A search of crystals of space group P1 for a given band gap

Given 12 crystals of space group P1, we look for one whose band gap equals 3.599 eV within 0.100 eV, calculating candidates one by one with PBE in SIESTA 5.4.2. From earlier calculations, the candidates have the following formation energy:

```
candidate      formation energy (eV/atom)
Al3In5O12                         -2.0303
SiGeSnO6                          -1.7591
LuTaO4                            -3.2082
PdPt3Bi3Sb5                       -0.2849
Mg5ZnHg2Se4S4                     -1.0009
Zr3HfO8                           -3.5915
Ba3SrIn4O10                       -2.2135
AlGaIn2Se4S2                      -0.6026
ZrW3O8                            -2.0430
Zn3CdHg2S6                        -0.6313
Nb4AsP3                           -0.9323
AlIn5SbAs3P2                      -0.2581
```

Among crystals of space group P1, a higher formation energy mostly goes with a smaller band gap, according to earlier results. The search uses this rule.

A first calculation, for Ba3SrIn4O10, yields a band gap of 0.970 eV.

This is too low, so a crystal with a lower formation energy is tried next: Zr3HfO8, whose formation energy is -3.5915 eV/atom. It gives 3.579 eV.

Since this agrees with the target 3.599 eV, the crystal sought has been found.